Target: minimum direct gap of 5.51 eV for ZnCl2 (single layer), within 0.01 eV. Setting to vary: biaxial strain in its plane. Calculations with r2SCAN+D3(BJ) in GPAW. We can compute at -2, -1, 0, +1 and +2 % and at no other settings.

Initial setting 0 %. Got 5.43 eV.

Too low. Probe at +2 % to find the direction. It gives 5.30 eV.

By a straight line through the last two points, the target lies at about -1.2 %. The run at -1 %, the closest setting available, gives 5.48 eV.

Still short of target. Pushed on to -2 %. Result is 5.51 eV.

This is within the tolerance of the target. The search ends.

Run list, oldest first:

```
strain (%)  minimum direct gap (eV)
0                              5.43
2                              5.30
-1                             5.48
-2                             5.51
```